## Selection of films with (100) faces by density of states near the Fermi level

Which of 13 films with (100) faces has a density of states near the Fermi level of 1.165 states/eV per atom, within 0.030 states/eV per atom? The density of states near the Fermi level is calculated for one candidate at a time with PBE in Quantum ESPRESSO. Earlier calculations give the following mean nearest-neighbour distances for the candidates.

```
candidate        crystal structure    film  mean nearest-neighbour distance (Å)
FePd3(100)                    Pmmn   8.9 Å                               2.6619
MnAlGe(100)                 P4/nmm   9.7 Å                               2.5088
NiPtGe2(100)                Pmn2_1   7.3 Å                               2.4115
PtMo(100)                     Pmma   6.7 Å                               2.7050
LaAu2Si2(100)               I4/mmm   8.8 Å                               2.6301
Si5Ge3C2(100)                I-4m2   5.4 Å                               2.1204
Ta2WMo2(100)                  C2/m   6.5 Å                               2.6448
La2AlPtSi2(100)               Imm2   6.4 Å                               2.6985
NbO2(100)                     C2/m   6.2 Å                               1.9195
LiFeAs(100)                 P4/nmm   3.8 Å                               2.4299
Pt2SiGe(100)                  Pmma   5.0 Å                               2.4591
ZrBrCl(100)                 P4/nmm  11.6 Å                               2.6260
TiPtSi2(100)                Pmn2_1   7.1 Å                               2.4267
```

Earlier results for films with (100) faces show that those with a larger mean nearest-neighbour distance mostly have a higher density of states near the Fermi level, which guides the choice of candidates.

Calculation begins with FePd3(100), whose density of states near the Fermi level is 0.839 states/eV per atom. Since the value is too low, PtMo(100) follows, with its larger mean nearest-neighbour distance of 2.7050 Å. The result is 1.157 states/eV per atom. The search ends here, as this crystal fulfils the requirement.